The aim was to identify the strain along [0001] under uniaxial stress at which InAlN2 (P3m1) has a density of 5.48 g/cm³, within 0.01 g/cm³. To this end, PBEsol calculations were carried out with Quantum ESPRESSO. Only the settings -1.5, 0, +1.5 and +3 % could be sampled in the calculations.

A value of 5.40 g/cm³ resulted from the initial run at +3 %. The value obtained so far was too low. Since stretching a crystal usually lowers its density, the search moved to 0 %, which gave 5.48 g/cm³. The target of 5.48 g/cm³ is thus met within the tolerance, and the search was concluded after two runs.